We are looking among 15 crystals that contain silicon for one with a minimum direct gap of 4.96 eV, to within 0.20 eV. Each candidate is calculated separately with HSE06 in the unnamed code. The atomic positions and cell shapes used here were obtained earlier with PBEsol. For every candidate we already know the mean atomic mass. It is listed below.

```
candidate      structure  mean atomic mass (u)
SiO2              P6_522                 20.03
Si2N2O            Cmc2_1                 20.04
Si2Ge               P3m1                 42.93
Tl2HgSiTe4         I-42m                143.48
HfTiSiSnO8         I-4m2                 41.76
ZrHfSi2O8           C222                 37.82
Sr4AlGa3Si4H4       P3m1                 43.94
Zr3Si3N8             P-6                 33.57
LaYSiGeO7             P1                 40.05
Si3Ge3N8             P-6                 29.59
Mg2SiSnN4            I-4                 31.43
ZrSiO4              C2/m                 30.55
SiO2              P2_1/c                 20.03
Si3SnO8             Immm                 27.58
SiC             wurtzite                 20.05
```

To pick candidates we lean on earlier results for crystals that contain silicon: those with a higher mean atomic mass mostly have a smaller minimum direct gap. We start with HfTiSiSnO8, which gives 4.45 eV. The result is below the target. We move to a lower mean atomic mass and pick Zr3Si3N8 (33.57 u), which gives 3.24 eV. The value for Zr3Si3N8 moved the wrong way, which shows that the mean atomic mass is not the whole story. We keep going. To bring the value up we choose a lower mean atomic mass: SiO2 (P2_1/c) has 20.03 u and gives 7.58 eV. Drawing a straight line through the last two points, we expect the target near a mean atomic mass of 28.20 u. So we take Si3SnO8 (27.58 u) and get 5.54 eV. Fitting a straight line to the last two results gives an estimated mean atomic mass of 29.73 u. Si3Ge3N8, at 29.59 u, is the best match left. It yields 4.76 eV. That is within the tolerance, so this is the crystal we were looking for.